## Screening of crystals that contain tin for a target band gap

Among 15 crystals that contain tin, a crystal with a band gap of 3.7 eV (tolerance 0.1 eV) is sought. Candidates are calculated one after the other with LAK using VASP 6.6.1. The geometries used here had been relaxed with HSE06. The following table gives the mean atomic mass, already known, for every candidate.

\begin{tabular}{lr}
\hline
candidate & mean atomic mass (u) \\
\hline
ZrSnO4 (P-42\_1m) & 45.66 \\
SrSnO3 (I4/mcm) & 50.87 \\
Sr2TiSnO6 (I4/m) & 43.78 \\
Si3Sn3N8 (Pm) & 39.46 \\
ZnSnP2 (I-42d) & 61.51 \\
ZrSnO4 (I4\_1md) & 45.66 \\
SiSn6O8 (F-43m) & 57.89 \\
ZnCdSn2O6 (R3) & 51.12 \\
Lu2SnTe (I-42d) & 149.06 \\
Cd2SnO4 (Pbam) & 58.22 \\
Lu4GeSnTe2 (I-4) & 143.30 \\
CdSnO3 (R3c) & 55.82 \\
Cd4SiSnO8 (P2/m) & 51.74 \\
SnPb4TeSe4 (R3m) & 139.10 \\
MgSn2Pb2Se5 (Imm2) & 107.10 \\
\hline
\end{tabular}

For crystals that contain tin, a smaller band gap has mostly been found together with a higher mean atomic mass in earlier results, and candidates are chosen on this basis.

The first crystal calculated is Sr2TiSnO6, with a band gap of 3.9 eV. Since the result is too high, a higher mean atomic mass is required. The candidate SrSnO3 (50.87 u) gives 3.1 eV. As the value lies below the target, ZrSnO4 (P-42_1m) is selected, having a lower mean atomic mass of 45.66 u. It gives 3.7 eV. The crystal looked for is thus identified, its result matching the target of 3.7 eV.